Target: maximum gap near the Fermi level of 1.0 eV (tolerance 0.2 eV). Candidates: 11 tin-doped crystals. Method: r2SCAN+D3(BJ), the unnamed code, one candidate per run.

Table: distance to the site's neighbours per candidate, from earlier calculations.

```json
[
  {"candidate": "BeAg2SiS4", "crystal structure": "I-4", "defect": "Sn-doped, cell of 40 atoms", "mean distance to neighbours (Å)": 2.40},
  {"candidate": "GaIn2Se3", "crystal structure": "P1", "defect": "Sn-doped, cell of 36 atoms", "mean distance to neighbours (Å)": 2.73},
  {"candidate": "LaAlO3", "crystal structure": "R-3c", "defect": "Sn-doped, cell of 40 atoms", "mean distance to neighbours (Å)": 2.00},
  {"candidate": "Al8Se5S3", "crystal structure": "P3m1", "defect": "Sn-doped, cell of 48 atoms", "mean distance to neighbours (Å)": 2.63},
  {"candidate": "ZrO2", "crystal structure": "Pca2_1", "defect": "Sn-doped, cell of 24 atoms", "mean distance to neighbours (Å)": 2.15},
  {"candidate": "Bi3SbTe3Se3", "crystal structure": "Cm", "defect": "Sn-doped, cell of 30 atoms", "mean distance to neighbours (Å)": 3.01},
  {"candidate": "MgZnO2", "crystal structure": "P-4m2", "defect": "Sn-doped, cell of 32 atoms", "mean distance to neighbours (Å)": 2.21},
  {"candidate": "SiS2", "crystal structure": "P2_1/c", "defect": "Sn-doped, cell of 36 atoms", "mean distance to neighbours (Å)": 2.40},
  {"candidate": "WS2", "crystal structure": "P6_3/mmc", "defect": "Sn-doped, cell of 24 atoms", "mean distance to neighbours (Å)": 2.51},
  {"candidate": "YSc2InN4", "crystal structure": "I-4m2", "defect": "Sn-doped, −0.75% biaxial strain in the (001) plane, cell of 40 atoms", "mean distance to neighbours (Å)": 2.27},
  {"candidate": "Ga2In2As3P", "crystal structure": "R3m", "defect": "Sn-doped, cell of 32 atoms", "mean distance to neighbours (Å)": 2.59}
]
```

For tin-doped crystals, earlier results indicate that the maximum gap near the Fermi level is mostly smaller where the distance to the site's neighbours is larger. Candidates are selected accordingly.

The first candidate is Sn-doped SiS2. Its maximum gap near the Fermi level is 3.1 eV. The value is too high. Sn-doped GaIn2Se3, whose distance to the site's neighbours is larger at 2.73 Å, is calculated next and gives 0.6 eV. Linear estimate from the last two results: distance to the site's neighbours ≈ 2.68 Å. Nearest remaining candidate: Sn-doped Al8Se5S3 (2.63 Å), result 1.1 eV. This crystal fits the search, which ends after three runs.